At which biaxial strain in the (0001) plane does the volume per atom of WMoSe2S2 (P-6m2) reach 19.174 Å³, to within 0.040 Å³? Calculations with PET-OMat-S+D3(BJ) in UPET are used to find out. Only the settings 0, +1, +2 and +3 % are available for calculation.

The search starts at 0 %. The result there is 18.627 Å³. As things stand the result is too low. We know that stretching a crystal usually gives it more volume, and this points towards +2 %. That setting gives 19.186 Å³. The value lies inside the tolerance, so the search finishes with two runs. To reach 19.174 Å³ exactly, interpolation between the runs suggests a setting of about +1.96 %.